At what pressure is the density of states near the Fermi level of CoMo2 (fluorite) equal to 1.33 states/eV per atom, within 0.01 states/eV per atom? PBEsol calculations in Quantum ESPRESSO 7.5 give the answer. The crystal structures were relaxed beforehand with PBE. The search is limited to 0, 2.5, 5 and 10 GPa, as runs at other settings are not possible.

Starting at 0 GPa gives 1.38 states/eV per atom. Starting at the extreme setting left a value that is too high. Every remaining setting lies on one side. The next run uses 5 GPa and gives 1.32 states/eV per atom. Close enough to the target. Search finished after two runs. By interpolation, 1.33 states/eV per atom itself corresponds to about 4.17 GPa.